### A search of crystals that contain titanium for a prescribed density

This entry searches 8 crystals that contain titanium for a density of 5.779 g/cm³, allowing a deviation of 0.100 g/cm³. Each candidate is calculated separately with PBEsol in the unnamed plane-wave code. Each candidate is listed below with its mean atomic mass, a quantity already known:

| candidate | structure | mean atomic mass (u) |
|---|---|---|
| TiSiN2 | P4/nmm | 26 |
| ScTiN2 | P4/nmm | 30 |
| ZrHfTi2O8 | Cm | 41 |
| Ti3Ga | Cu3Au type | 53 |
| Ti3Co4Ag | C2/m | 61 |
| SrTiAl2O6 | P4/mmm | 29 |
| Ti2GeC | P6_3/mmc | 45 |
| TiAlNiRu | P4mm | 59 |

The selection is guided by a trend found earlier for crystals that contain titanium: those with a higher mean atomic mass tend to have a higher density.

ZrHfTi2O8 is calculated first and gives 5.184 g/cm³. This is too low, so a crystal with a higher mean atomic mass is taken next: Ti2GeC, whose mean atomic mass is 45 u. It gives 5.760 g/cm³. This value agrees with the target of 5.779 g/cm³ within the tolerance, so this crystal is the one sought.